Setting the volume per atom of Mg2Zn3O5 (R3m) by adjusting the biaxial strain in the (0001) plane

I search for the biaxial strain in the (0001) plane at which the volume per atom of Mg2Zn3O5 (R3m) comes to 12.090 Å³, accepting a deviation of 0.020 Å³. Each run is a PBEsol calculation in VASP. Runs are only possible at 0, +0.8, +1.6 and +2.4 %.

I start at 0 %, which gives 11.870 Å³. +1.6 % is the next setting I try, because the value is too low and stretching a crystal usually gives it more volume. It yields 12.101 Å³. This is within the tolerance, so the search ends here after two runs. I estimate by interpolation between the runs that exactly 12.090 Å³ corresponds to about +1.524 %.